The goal is a bulk modulus of 121.61 GPa, within 4.00 GPa, and the candidates are 11 crystals that contain magnesium. Calculations with PBE in VASP are done for one candidate at a time. The table below lists the formation energy of every candidate, taken from earlier calculations.

```
candidate            formation energy (eV/atom)
Mg2PCl (P3m1)                             −1.08
Mg3ZnTeS3 (Amm2)                          −1.12
Sr2CaMgC4O12 (Pm)                         −2.22
Mg2CdBiCl3 (P4/mmm)                       −0.93
MgZnO2 (P3m1)                             −2.05
Mg2HfGeO6 (R3)                            −2.64
MgPb2Se3 (P-3m1)                          −0.76
MgO (Pm-3n)                               −2.60
Mg8Si3Ge (Pm-3m)                          −0.19
Mg2SiSnO6 (R3)                            −2.37
Ba2MgTeO6 (Fm-3m)                         −2.30
```

In earlier results for crystals that contain magnesium, the formation energy and the bulk modulus mostly move in opposite directions, so that a higher formation energy tends to mean a lower bulk modulus. The candidates are picked with this in mind.

First, Mg2HfGeO6 is calculated, giving 154.70 GPa. This is too high, so the next candidate has a higher formation energy: MgZnO2, whose formation energy is −2.05 eV/atom. It gives 122.17 GPa. That value is close enough to 121.61 GPa, so this crystal is the one sought, found after two runs.